**Mean nearest-neighbour distance screening of crystals of space group P3m1 that contain molybdenum**

The task is to find which of 10 crystals of space group P3m1 that contain molybdenum has a mean nearest-neighbour distance of 2.7303 Å, within 0.0040 Å. We calculate the mean nearest-neighbour distance one candidate at a time with PBEsol in VASP. The following table gives the mean atomic mass of every candidate.

```
candidate    mean atomic mass (u)
TiMoCN                         42
Zr2MoCN2                       53
Ti3Al2Mo3C4                    44
Ir3Mo7                        125
HfWMo2N4                       76
MoGeSnC                        75
Hf2MoCN2                       82
Ti2MoCN2                       39
Ta2WMo2C5                      80
Al2WMoN4                       49
```

The choice draws on earlier results for crystals of space group P3m1 that contain molybdenum: where the mean atomic mass is higher, the mean nearest-neighbour distance is mostly larger as well.

We start with HfWMo2N4, which gives 2.1764 Å.

That is too low, so the next candidate has a higher mean atomic mass: Ir3Mo7, at 125 u. It gives 2.7300 Å.

The result lies within the tolerance, so this is the crystal we look for, found after two runs.